Screening crystals of space group R3c for a crystal with a given formation energy

Which of 11 crystals of space group R3c has a formation energy of -0.81 eV/atom, within 0.10 eV/atom? We answer this by calculating candidates one by one with PBE in VASP.

For each candidate the volume per atom is already known from earlier calculations. These values are collected below.

| candidate | volume per atom (Å³) |
|---|---|
| MnRuO3 | 10.38 |
| NaTaO3 | 12.23 |
| TiAlO3 | 9.75 |
| AgS3N | 18.98 |
| Li8MnZnSi3 | 14.56 |
| Ag3AsSe3 | 25.03 |
| CrInO3 | 11.32 |
| VInO3 | 11.52 |
| LiVS3 | 17.70 |
| Ag3BiSe3 | 25.68 |
| LuYO3 | 14.13 |

The choice is guided by a trend seen in earlier results for crystals of space group R3c: a larger volume per atom mostly comes with a higher formation energy. A first calculation for MnRuO3 yields a formation energy of -1.23 eV/atom. Being below the target, this points to a larger volume per atom, so we try NaTaO3 at 12.23 Å³. It yields -2.67 eV/atom. With NaTaO3 the result moved away from the target, so the volume per atom does not account for everything. Being below the target, this points to a larger volume per atom, so we try AgS3N at 18.98 Å³. It yields 0.40 eV/atom. A linear estimate from the last two results suggests a volume per atom near 16.32 Å³. The closest remaining candidate is LiVS3, at 17.70 Å³, which yields -0.76 eV/atom. This is the crystal that was sought, so the search ends here.